Which of 12 crystals of space group I-4m2 has a minimum direct gap of 1.26 eV, within 0.10 eV? We calculate the minimum direct gap one candidate at a time with G0W0@PBE in VASP 6.6.1. Before these calculations, all structures were relaxed with a different method, PBEsol.

The following table gives the known mean atomic mass for all candidates.

| candidate | mean atomic mass (u) |
|---|---|
| Ga3SbP2 | 65.5 |
| Si3GeSn2 | 65.7 |
| Al3AsP2 | 36.3 |
| B3PN2 | 15.2 |
| AlGa2As3 | 65.2 |
| ScTaO4 | 48.3 |
| Ga3AsP2 | 57.7 |
| In3AsP2 | 80.2 |
| Al2InSb2As | 81.2 |
| HfBN2Cl | 50.6 |
| Al2GaN3 | 27.6 |
| Al2InSbP2 | 58.7 |

Earlier results for crystals of space group I-4m2 show that those with a higher mean atomic mass mostly have a smaller minimum direct gap. This guides the choice of candidates.

The first candidate is Al2GaN3, and its minimum direct gap comes out as 4.74 eV. To bring the value down, the next candidate has a higher mean atomic mass. This is In3AsP2 at 80.2 u, giving 0.79 eV. Since the value is below the target, we turn to Si3GeSn2, with a lower mean atomic mass of 65.7 u. It returns 0.77 eV. Si3GeSn2 did not follow the expected trend: its result lies further from the target. Other factors besides the mean atomic mass matter, and the search continues. To raise the value, the next candidate has a lower mean atomic mass. This is Al2InSbP2 at 58.7 u, giving 1.63 eV. From the last two results, a linear estimate points to a mean atomic mass of roughly 61.7 u. Among those left, AlGa2As3 is closest with 65.2 u. It returns 1.71 eV. The result for AlGa2As3 moved away from the target, against the rule of thumb, so the mean atomic mass is not all that counts. The search continues. Since the value is above the target, we turn to Ga3SbP2, with a higher mean atomic mass of 65.5 u. It returns 1.19 eV. With this, the crystal that was looked for is found.